**Crystals of space group F-43m that contain tin: selection by Fermi velocity**

The aim is to find, among 12 crystals of space group F-43m that contain tin, one with a Fermi velocity of 9.859 ×10⁵ m/s within 0.200 ×10⁵ m/s. Candidates are calculated one at a time with r2SCAN in VASP 6.6.1. Before these calculations, the structures were relaxed with PBE, which is not the method used here. Each candidate's mean atomic mass is known beforehand and given in the table.

```
candidate	mean atomic mass (u)
InAu2Sn	156.9
AgAu2Sn	155.1
MnAlNiSn	64.8
CuAgPdSn	99.1
Au2PdSn	154.8
NiCu2Sn	76.1
CuAgAuSn	121.8
MnAlCoSn	64.9
CoCuAgSn	87.3
CuAgPtSn	121.3
NiAu2Sn	142.8
AgPd2Sn	109.9
```

Among crystals of space group F-43m that contain tin, a higher mean atomic mass has in earlier results mostly gone with a higher Fermi velocity. The search makes use of this.

The calculation for MnAlCoSn, the first candidate, gives a Fermi velocity of 5.333 ×10⁵ m/s.

This is too low, so a crystal with a higher mean atomic mass is taken next: NiAu2Sn, whose mean atomic mass is 142.8 u. It gives 6.506 ×10⁵ m/s.

The value lies below the target. The next candidate has a higher mean atomic mass: InAu2Sn, at 156.9 u, which gives 11.670 ×10⁵ m/s.

A straight line through the last two results puts the target at a mean atomic mass of about 152.0 u. Of the candidates left, Au2PdSn comes nearest (154.8 u), and it gives 9.133 ×10⁵ m/s.

The result falls short of the target, so the search turns to a higher mean atomic mass. With AgAu2Sn, whose mean atomic mass is 155.1 u, the value is 9.788 ×10⁵ m/s.

The crystal therefore meets the requirement, and the search stops after five runs.